Minimum direct gap search among crystals that contain chlorine

Candidates: 14 crystals that contain chlorine. Target minimum direct gap 8.1 eV ± 0.3 eV. One calculation per candidate, G0W0@PBE, ABINIT. Before the runs, all structures had been relaxed with r2SCAN.

Mean atomic mass of each candidate, already known:

| candidate | structure | mean atomic mass (u) |
|---|---|---|
| CsCl | rock salt | 84.2 |
| NaCl | rock salt | 29.2 |
| CsICl2 | R-3m | 82.7 |
| TlCl | CsCl type | 119.9 |
| Ba2TlPCl2 | P-6m2 | 96.8 |
| MgCl2 | Pnnm | 31.7 |
| LiCl | rock salt | 21.2 |
| K3I2Cl | P-3m1 | 67.8 |
| CsPbCl3 | cubic perovskite | 89.3 |
| CuCl | zinc blende | 49.5 |
| RbICl2 | R-3m | 70.8 |
| KCl | CsCl type | 37.3 |
| CsSnBrCl2 | P4/mmm | 80.5 |
| RbPbCl3 | cubic perovskite | 79.8 |

Guide for the search: in earlier results for crystals that contain chlorine, minimum direct gap mostly falls as mean atomic mass rises, a higher mean atomic mass going with a smaller minimum direct gap.

First candidate: RbPbCl3. Minimum direct gap: 3.4 eV. To bring the result up, MgCl2 is calculated next, with a lower mean atomic mass of 31.7 u. It gives 7.4 eV. Linear estimate: mean atomic mass about 23.3 u. Closest remaining candidate LiCl (21.2 u): 9.1 eV. Estimate by straight line: mean atomic mass ≈ 27.4 u. Next NaCl (29.2 u): 8.1 eV. This is the crystal sought. Search closed.